# Selecting one of the crystals with the zinc-blende structure by its density of states near the Fermi level

Among 9 crystals with the zinc-blende structure, we seek one whose density of states near the Fermi level is 0.39 states/eV per atom, to within 0.02 states/eV per atom. Each candidate is calculated in turn with AM05, using VASP 6.6.1. The table below gives the mean atomic mass of every candidate, which is known beforehand.

| candidate | mean atomic mass (u) |
|---|---|
| TaC | 96.5 |
| GePb | 139.9 |
| RhGe | 87.8 |
| NbN | 53.5 |
| InGe | 93.7 |
| GeSn | 95.7 |
| MoC | 54.0 |
| PtSi | 111.6 |
| CuSe | 71.3 |

Among crystals with the zinc-blende structure, a higher mean atomic mass has mostly gone together with a lower density of states near the Fermi level in earlier results. We use this tendency to choose among the candidates. The first calculation, for GePb, yields a density of states near the Fermi level of 0.17 states/eV per atom. Too low a value calls for a lower mean atomic mass. The next candidate is PtSi, at 111.6 u, and it yields 0.40 states/eV per atom. The result matches the target of 0.39 states/eV per atom within the tolerance, so this is the crystal we were looking for.